Here the question is at which pressure the density of AlGaPN (R3m) comes to 3.97 g/cm³ (within 0.02 g/cm³). Calculations with PET-MAD-S 1.6 in UPET 0.3.1 provide the answer. Runs are available at 0, 2.5, 5 and 10 GPa and at no other settings.

A first run at 10 GPa returns 4.12 g/cm³. The value so far is too high. Since pressure raises the density, the next run moved to 5 GPa, which gave 3.96 g/cm³. This is close enough to 3.97 g/cm³ to satisfy the tolerance, and the search stops at this point.